Task: among 14 crystals of space group Fm-3m that contain oxygen, find one with a volume per atom of 14.8 Å³ to within 0.1 Å³. Candidates are calculated one after another with SevenNet-0 in SevenNet. Known mean atomic mass values for the candidates:

\begin{tabular}{lr}
\hline
candidate & mean atomic mass (u) \\
\hline
Sr2TaAlO6 & 47.92 \\
Ca2TaAlO6 & 38.41 \\
K2NbSbO6 & 38.89 \\
Ba2TaAlO6 & 57.86 \\
Mg2ZrHfO6 & 41.43 \\
Ba2ZrSnO6 & 58.06 \\
LaTaPb2O6 & 83.03 \\
Ba2ZnMoO6 & 53.20 \\
Na2NbVO6 & 28.58 \\
NaPb2IO6 & 66.03 \\
Mg2TaAlO6 & 35.25 \\
SrNbRu2O6 & 47.87 \\
BaSrRu2O6 & 52.31 \\
Ca2SbPO6 & 32.89 \\
\hline
\end{tabular}

For crystals of space group Fm-3m that contain oxygen, past results show mean atomic mass and volume per atom mostly rising together: a higher mean atomic mass, a larger volume per atom. That steers the search. SrNbRu2O6 goes first and gives 11.9 Å³. That falls short. Trying a higher mean atomic mass with LaTaPb2O6 (83.03 u) gives 16.5 Å³. Drawing a straight line through the two latest points suggests a mean atomic mass near 70.04 u. So next is NaPb2IO6 (66.03 u): 14.3 Å³. Search closed after three runs without a hit. Going by the results so far and the rule we used to steer the search, the crystal we want should have a mean atomic mass between 66.03 u and 83.03 u, but none of the remaining candidates falls in that window. The closest was NaPb2IO6, at 14.3 Å³.